The goal is a width of the top valence band of 1.89 eV for ZnO (wurtzite), with a tolerance of 0.01 eV, and the setting we vary is the isotropic strain. Each run is an LDA calculation in the unnamed code. We can only run the calculation at a fixed set of settings, namely 0, +0.6, +1.2, +1.8, +2.4 and +3 %.

The first run, at 0 %, gives 1.93 eV.

So the opening run was at the edge of the range, and it gave too high a value. There is no room to go further out, which means every remaining candidate is on one side. We take +0.6 % next and get 1.89 eV.

This result is within the tolerance, which ends the search.